### Searching crystals of space group R3m for a chosen maximum zone-centre phonon frequency without LO shift

We are looking for a crystal with a maximum zone-centre phonon frequency without LO shift of 301.66 cm⁻¹, within 9.00 cm⁻¹, among 10 crystals of space group R3m. The maximum zone-centre phonon frequency without LO shift of each candidate is calculated with PBE+D3(BJ) in GPAW, one by one.

Earlier calculations already give the mean nearest-neighbour distance of each candidate, as listed below.

| candidate | mean nearest-neighbour distance (Å) |
|---|---|
| InSe | 2.66 |
| Al2SeS | 2.38 |
| Mg2PBr | 2.48 |
| Al2AsP | 2.39 |
| InS | 2.53 |
| ReSeS | 2.44 |
| InSbTeSe2 | 2.85 |
| Ga2TeSe | 2.52 |
| InTe | 2.81 |
| MoAsBr | 2.57 |

Earlier results for crystals of space group R3m offer a useful guide: those with a larger mean nearest-neighbour distance mostly have a lower maximum zone-centre phonon frequency without LO shift.

Our first calculation, for InS, gives 290.91 cm⁻¹. That falls short of the target, which points to a smaller mean nearest-neighbour distance. The choice is Ga2TeSe, with a mean nearest-neighbour distance of 2.52 Å, and it comes out at 292.71 cm⁻¹. This crystal fits the target of 301.66 cm⁻¹, and the search ends here.